The question is which of 8 crystals of space group P4mm that contain germanium has a Fermi velocity of 7.42 ×10⁵ m/s, within 0.20 ×10⁵ m/s. The Fermi velocity is calculated with PBEsol in Quantum ESPRESSO, one candidate at a time. Previous calculations have already provided the mean nearest-neighbour distance of all candidates, as shown here:

| candidate | mean nearest-neighbour distance (Å) |
|---|---|
| CoPdSiGe | 2.37 |
| CoPtSiGe | 2.40 |
| Pd2SiGe | 2.51 |
| PdPtGe2 | 2.52 |
| ZnAlGe | 2.66 |
| NiPdGe2 | 2.45 |
| NiRuSiGe | 2.48 |
| IrRuSiGe | 2.54 |

Among crystals of space group P4mm that contain germanium, a larger mean nearest-neighbour distance has mostly gone together with a higher Fermi velocity in earlier results, and we can use that to pick candidates.

1. The first candidate is PdPtGe2, and its Fermi velocity comes out at 9.50 ×10⁵ m/s.
2. To bring the value down, the next candidate needs a smaller mean nearest-neighbour distance. That is NiPdGe2, with 2.45 Å, which gives 6.56 ×10⁵ m/s.
3. The linear estimate through the last two runs is a mean nearest-neighbour distance near 2.47 Å. The best match left is NiRuSiGe, with 2.48 Å, giving 4.94 ×10⁵ m/s.
4. The result for NiRuSiGe moved away from the target. The mean nearest-neighbour distance is a guide here, not the whole story. To bring the value up, the next candidate needs a larger mean nearest-neighbour distance. That is Pd2SiGe, with 2.51 Å, which gives 7.52 ×10⁵ m/s.

With 7.52 ×10⁵ m/s, Pd2SiGe is close enough to 7.42 ×10⁵ m/s. The search needed four runs.